At which biaxial strain in the (0001) plane does Au5Sn (R32) have an in-plane stress of -2.8 GPa? Tolerance 0.5 GPa. Runs use HSE06 in the unnamed plane-wave code. We can compute at -3, -1.5, +1.5 and +3 % and at no other settings.

Started at +3 %. Result: 2.1 GPa. So far the value is too high. We know that more stretching needs more tensile stress. That points to -1.5 %, which gives -3.0 GPa. Close enough to -2.8 GPa. Search done after two runs. For exactly -2.8 GPa, interpolation gives about -1.32 %.